**Selecting crystals that contain tin by formation energy**

This entry searches 12 crystals that contain tin for a formation energy of 0.1425 eV/atom within 0.0300 eV/atom. Each candidate is calculated in turn with PET-OMat-S in UPET 0.3.1.

Known mean nearest-neighbour distance of the candidates, from earlier calculations:

```
candidate          mean nearest-neighbour distance (Å)
SnBi2Te4 (I-4m2)                                  3.12
Co3NiSn2 (Amm2)                                   2.59
VTlSnC (P3m1)                                     2.17
GeSn5N8 (Pm)                                      2.00
CsSnI2Br (P4/mmm)                                 3.30
Fe6CuSn4 (R-3m)                                   2.54
Cu5AuSn6 (P-3m1)                                  2.65
Ge3Sn3N8 (C2)                                     1.90
Th5Sn3 (P6_3/mcm)                                 3.22
MnNi2Sn (Heusler)                                 2.62
Si3Sn3P8 (P-6)                                    2.35
TaSi2SnC2 (P3m1)                                  2.07
```

The candidates are crystals that contain tin. Earlier results for crystals that contain tin indicate that a larger mean nearest-neighbour distance mostly comes with a lower formation energy, and this guides which candidate is tried.

The first candidate is CsSnI2Br, with a formation energy of -1.1705 eV/atom. Too low: the search moves to a smaller mean nearest-neighbour distance, choosing TaSi2SnC2 (2.07 Å). The result is 0.1814 eV/atom. A linear estimate through the last two points gives a mean nearest-neighbour distance of about 2.11 Å, so VTlSnC, at 2.17 Å, is next. It yields 0.9386 eV/atom. The result for VTlSnC moved away from the target, against the rule of thumb, so the mean nearest-neighbour distance is not all that counts. The search continues. The next candidate, SnBi2Te4, has a larger mean nearest-neighbour distance of 3.12 Å and gives -0.1373 eV/atom. This is too low, so a crystal with a smaller mean nearest-neighbour distance is next: Cu5AuSn6, with 2.65 Å. It gives -0.0564 eV/atom. Below target, so a smaller mean nearest-neighbour distance is needed. Fe6CuSn4, at 2.54 Å, gives 0.1494 eV/atom. Target reached: Fe6CuSn4 gives 0.1494 eV/atom, after six runs in total.